We search for the biaxial strain in the (001) plane that gives ScNiBi (half-Heusler) a volume per atom of 19.823 Å³ within 0.030 Å³. The volume per atom is calculated with PBE in VASP 6.6.1. Only the settings -2.4, -1.6, -0.8 and 0 % are available for calculation.

The first run, at -1.6 %, gives 20.019 Å³.

The search has so far given a value that is too high. We used the fact that stretching a crystal usually gives it more volume to choose the next setting. That setting is -2.4 %. The result is 19.803 Å³. The target is met within the tolerance. The search ends with this run.